Minimum direct gap of AlGaSbAs (R3m) tuned by biaxial strain in the (0001) plane

Goal: a minimum direct gap of 0.80 eV (within 0.01 eV) for AlGaSbAs (R3m), to be reached by adjusting the biaxial strain in the (0001) plane. All runs used HSE06@PBE in GPAW 26.7.0. Structures used here came from an earlier relaxation with PBE. Settings available for the runs: -0.8, 0, +0.8 and +1.6 %. Nothing in between could be run.

Started at 0 %. Result: 0.86 eV. Too high. With only one point the direction was not known, so a second run followed at −0.8 %, giving 0.90 eV.

The change went away from the target. Reversed to +1.6 %, which gave 0.73 eV. A straight line through the last two runs reached the target at about +0.61 %. The nearest available setting was +0.8 %, which gave 0.80 eV. The search ended here, since the result was inside the tolerance. Total: four runs.